### Search for a target volume per atom among crystals of space group I4/mmm

This entry documents a search among 11 crystals of space group I4/mmm for a volume per atom of 17.9 Å³ (tolerance 0.4 Å³), evaluating candidates individually with r2SCAN+D3(BJ) in GPAW.

The mean atomic mass of each candidate is already known and is listed below.

```
candidate	mean atomic mass (u)
PbF4	56.64
HgBr	140.25
Br	79.90
In	114.82
Sn2CS2	62.71
BaAl4	49.05
Li3BrCl2	28.60
Hf2Te2C	124.84
HgCl	118.02
BaS2	67.15
Zr2CS2	51.72
```

The search draws on a tendency seen in earlier results for crystals of space group I4/mmm, where those with a higher mean atomic mass mostly also have a larger volume per atom.

For BaAl4, the first crystal calculated, the volume per atom is 23.3 Å³. As the result exceeds the target, the next candidate should have a lower mean atomic mass. Li3BrCl2, with 28.60 u, yields 17.6 Å³. The result is close enough to 17.9 Å³, so this is the crystal that was looked for. The search took two runs.